### AgW3 (Cmmm): setting the lattice parameter b by changing the pressure

At which pressure does the lattice parameter b of AgW3 (Cmmm) reach 4.3750 Å, within 0.0010 Å? Calculations with PBEsol in GPAW answer this. Only the values 0, 1.5, 3 and 4.5 GPa can be sampled in the calculations.

The search begins at 0 GPa, which gives 4.3849 Å. The value is too high at this point. We moved to 1.5 GPa, since pressure usually shortens the lattice parameters. The new value is 4.3748 Å. The result is within the tolerance, so the search stops. In total we made two runs. By interpolation, the value would be exactly 4.3750 Å at about 1.47 GPa.